Objective: identify which of 12 crystals of four elements has an effective electron mass of 0.308 mₑ, within 0.009 mₑ. The effective electron mass is calculated for one candidate at a time with HSE06 in VASP.

The band gap of each candidate, known from earlier calculations, is listed below.

| candidate | structure | band gap (eV) |
|---|---|---|
| AlGa3Sb3P | R3m | 0.7 |
| Zn2GaAgSe4 | I-42m | 1.8 |
| Be2SiSnSb4 | I-4 | 0.5 |
| SiGeSn2O8 | I-4m2 | 3.7 |
| Cu2ZnSnS4 | I-4 | 1.5 |
| Ga2Cu2TeS3 | C2 | 1.8 |
| MgAlNO | Pmc2_1 | 4.2 |
| MgSnBiP | I2_12_12_1 | 0.5 |
| La2MgHfO6 | R-3 | 6.4 |
| MgGeSbAs | P-4 | 1.2 |
| Ba2BiAsO6 | Fm-3m | 2.6 |
| AlGaAu2S4 | I-4 | 1.5 |

Earlier results for crystals of four elements show that those with a larger band gap mostly have a larger effective electron mass. This guides the choice of candidates.

Run 1, La2MgHfO6: 1.505 mₑ. Above target. Selecting a smaller band gap: AlGa3Sb3P, band gap 0.7 eV, result 0.161 mₑ. A straight line through the last two results puts the target at a band gap of about 1.3 eV. Of the remaining candidates, MgGeSbAs (1.2 eV) comes nearest. It gives 0.097 mₑ. MgGeSbAs moves the result in the wrong direction. The rule based on band gap does not hold in this case, and the search is continued. To raise the result, Zn2GaAgSe4 is chosen, whose band gap is larger (1.8 eV). Its value is 0.124 mₑ. Since the value falls short of the target, the search moves to a larger band gap. Ba2BiAsO6, at 2.6 eV, gives 0.310 mₑ. This is the crystal that was looked for. No further candidates are examined.